To determine the strain along [0001] under uniaxial stress that gives Ga2In2AsP3 (R3m) a mean nearest-neighbour distance of 2.4208 Å (within 0.0020 Å), I performed calculations with PBEsol in VASP 6.6.1. The available data are limited to the settings -3, -1.5, 0, +1.5 and +3 %.

I started the search at +3 %, where the value comes out as 2.4579 Å. The search has so far produced a value that is too high. As stretching a crystal usually moves its atoms apart, the setting to try next is +1.5 %. Its result is 2.4451 Å.

A linear estimate from the last two results places the target near −1.3 %. I therefore ran at −1.5 %, the closest setting available, which gives 2.4202 Å. This lies within the tolerance of the target, so I end the search here, after three runs.

The table below lists all the runs described above, in the order in which I made them.

```
strain (%)  mean nearest-neighbour distance (Å)
3                                        2.4579
1.5                                      2.4451
−1.5                                     2.4202
```